At what pressure does ZnSnO2 (P2_1/m) have a volume per atom of 12.49 Å³, within 0.10 Å³? This is determined by calculation, using MACE-MPA-0+D3(BJ) in MACE. For this study, calculations are possible at 0, 5, 10 and 15 GPa and at no other setting.

A first calculation at 5 GPa yields 13.66 Å³.

The value so far is too high. Since pressure lowers the volume per atom, the next setting is 15 GPa, on the side this indicates. It gives 12.50 Å³.

That is close enough to the target, and the search stops at this point.